Candidates are calculated one after another until one has a band gap of 4.723 eV, within 0.100 eV. The pool holds 15 crystals that contain cadmium. The method is PBE0@PBE in GPAW. These calculations start from structures relaxed with PBEsol. Already known for all candidates is the mean atomic mass. It appears in the table.

| candidate | mean atomic mass (u) |
|---|---|
| K2CdCl2F2 (I4/mmm) | 42.79 |
| Mg3Cd3Se2S4 (Cm) | 58.03 |
| ZrCdAu6Se3S3 (R3) | 122.75 |
| Mg4ZnCdO6 (Pm) | 30.92 |
| Zn3CdTe4 (Pm) | 102.37 |
| Zn2CdS3 (P3m1) | 56.56 |
| Cd8Te5S3 (P3m1) | 102.09 |
| ZnCd3Se4 (P-43m) | 89.81 |
| Y2CdSe4 (P3m1) | 86.59 |
| MgCdSe2 (I-42d) | 73.66 |
| Zn4CdSe5 (R3m) | 76.88 |
| MgZnCd2Te3Se (P1) | 97.03 |
| ZnCdHgS3 (P3m1) | 79.09 |
| Cd2P3Cl (C2/c) | 58.87 |
| Cd6Te5S (P31m) | 112.04 |

This search draws on earlier results for crystals that contain cadmium. In those, the band gap was mostly smaller when the mean atomic mass was higher. The next candidate is chosen accordingly.

1. First, Cd6Te5S is calculated. It gives 2.126 eV.
2. The result falls short. Next comes Zn2CdS3, with a lower mean atomic mass of 56.56 u. The calculation gives 3.307 eV.
3. This is below the target. The next candidate should have a lower mean atomic mass. The choice is Mg4ZnCdO6 (30.92 u), which gives 4.772 eV.

The crystal matches the target within the tolerance. No further candidates are needed.